# Which pressure gives the wanted density for LuYAl2O6 (P-3m1)

At which pressure does the density of LuYAl2O6 (P-3m1) equal 5.97 g/cm³, within 0.03 g/cm³? Calculations with PBE in CP2K settle it. Only 0, 5, 10 and 20 GPa can be used. Other settings are not available for runs.

The search starts at 0 GPa. The result is 5.82 g/cm³. The value so far is too low. It is known that pressure raises the density. The next setting is therefore 10 GPa. It gives 6.12 g/cm³. A straight line through the last two runs reaches the target at about 5.0 GPa. The nearest available setting is 5 GPa. It gives 5.98 g/cm³. That is close enough to 5.97 g/cm³. No further runs are needed.

The table lists all runs described above. They appear in the order they were made.

```
pressure (GPa),density (g/cm³)
0,5.82
10,6.12
5,5.98
```